### A worked search: entropy at 298 K across crystals that contain platinum

The task is to find a crystal with an entropy at 298 K of 26.9 J/(K·mol of atoms) among 12 crystals that contain platinum. A result within 0.7 J/(K·mol of atoms) counts. We run PBEsol in VASP 6.6.1, one candidate at a time. Before we start, here is the mean nearest-neighbour distance of each candidate, taken from earlier calculations.

| candidate | structure | mean nearest-neighbour distance (Å) |
|---|---|---|
| PdPt3 | Cu3Au type | 2.7598 |
| PtSb | NiAs type | 2.7484 |
| AlCuPt | Imm2 | 2.6092 |
| YPtSb | half-Heusler | 2.8269 |
| Al3PtRhRu | P4mm | 2.5625 |
| Cu2Pt | Immm | 2.5900 |
| TiPtSi | Pnma | 2.4630 |
| AlPt | Pnma | 2.5332 |
| Li2PtSb | F-43m | 2.7179 |
| PtSi | Pnma | 2.4224 |
| PtBi2 | Pa-3 | 2.7774 |
| TiAlCuPt | F-43m | 2.6360 |

In earlier results for crystals that contain platinum, mean nearest-neighbour distance and entropy at 298 K mostly rise together. So we pick candidates by their mean nearest-neighbour distance.

We begin with Li2PtSb. Its calculated entropy at 298 K is 31.6 J/(K·mol of atoms).

Above the target, so the next candidate should have a smaller mean nearest-neighbour distance. AlCuPt, at 2.6092 Å, gives 33.0 J/(K·mol of atoms).

AlCuPt did not behave as the rule of thumb predicts. Its result lies further from the target. So more than the mean nearest-neighbour distance is at play. On to the next step. Since the value exceeds the target, the next candidate should have a smaller mean nearest-neighbour distance. This is TiPtSi, at 2.4630 Å, which yields 26.7 J/(K·mol of atoms).

We have found the crystal we were looking for. The search is over.